# Tuning the mean nearest-neighbour distance of Ga3AlN4 (P-43m) by strain along [111] under uniaxial stress

We look for the strain along [111] under uniaxial stress that brings the mean nearest-neighbour distance of Ga3AlN4 (P-43m) to 1.912 Å, to within 0.001 Å, with PET-OMAD-S calculations run in UPET. Only -1, -0.5, 0, +0.5 and +1 % are available as settings for the runs.

Starting point: 0 %, giving 1.916 Å. The value so far is too high. Since stretching a crystal usually moves its atoms apart, the next setting is -0.5 %, which gives 1.912 Å. This meets the target: at -0.5 % the value is 1.912 Å.